How the lattice parameter c of CoRuSi2 (P4mm) depends on pressure: status of the search

The aim of this search is the pressure that brings the lattice parameter c of CoRuSi2 (P4mm) to 5.153 Å within 0.005 Å. All runs use PET-MAD-S 1.6 in UPET. I can only run calculations at the following settings: 0, 3, 6, 9 and 12 GPa.

At 0 GPa I get 5.182 Å.

The value so far was too high. Since pressure usually shortens the lattice parameters, I moved to 3 GPa, on the side this points to, and obtained 5.154 Å. This is within the tolerance, so I stopped the search after two runs.